# Substitution energy of point defects in crystals that contain potassium: search for a target value

The substitution energy was to come to -0.8 eV, within 0.2 eV, for one of 12 point defects in crystals that contain potassium. The candidates were calculated singly with SevenNet-0 in SevenNet.

Each candidate's distance to the site's neighbours, known from previous calculations, is shown in the table below.

```
candidate  crystal structure                      defect  mean distance to neighbours (Å)
K4HgP2                  R-3m  Sr-doped, cell of 28 atoms                           3.6183
KNaTa2O6              P4/mmm  Cl-doped, cell of 40 atoms                           2.4582
KNbO3                   P4mm   S-doped, cell of 40 atoms                           2.3448
KMgH3       cubic perovskite  Ba-doped, cell of 40 atoms                           2.7690
KLiTa2O6                  R3  Ba-doped, cell of 40 atoms                           2.8346
KMgP                  P4/nmm  Ba-doped, cell of 24 atoms                           3.6154
K3Ta2NbO9             P4/mmm  Cl-doped, cell of 60 atoms                           2.4230
KAuF4                 I4/mcm  Cl-doped, cell of 24 atoms                           2.2486
KO                     P-62m  Cl-doped, cell of 36 atoms                           2.8938
K2NaInP2                C2/c  Pb-doped, cell of 24 atoms                           2.8270
K2TaNbO6                Pmm2  Zr-doped, cell of 40 atoms                           2.1233
KBe2BO3F2                R32  Ge-doped, cell of 36 atoms                           1.7730
```

Among point defects in crystals that contain potassium, earlier results had shown that the substitution energy was mostly lower where the distance to the site's neighbours was larger. The candidates were picked with this in mind.

The first candidate was Zr-doped K2TaNbO6, with a substitution energy of 0.5 eV. This was too high, so a crystal with a larger distance to the site's neighbours came next: Cl-doped KNaTa2O6, whose distance to the site's neighbours was 2.4582 Å. It gave 3.1 eV. Against the rule of thumb, Cl-doped KNaTa2O6 took the result further from the target. The distance to the site's neighbours was clearly not the only factor, and the search continued. Since the value exceeded the target, Sr-doped K4HgP2, with its larger distance to the site's neighbours of 3.6183 Å, was taken next, giving -0.8 eV. The crystal sought had been found, after three runs.